This entry tracks a search over biaxial strain in the (0001) plane for Al5Cu5Ru2 (R3). The target is a volume per atom of 13.901 Å³ within 0.040 Å³, and each run uses PET-OMat-S in UPET. Runs can be done at -2, -1, 0, +1 and +2 % only.

First run at 0 %: 13.540 Å³. Because stretching a crystal usually gives it more volume, a value that is too low means stepping toward +1 %. Result: 13.721 Å³. The target should fall at about +2.0 %, going by a straight line through the last two runs. +2 % is the nearest available choice and gives 13.892 Å³. Close enough to 13.901 Å³. Done after three runs.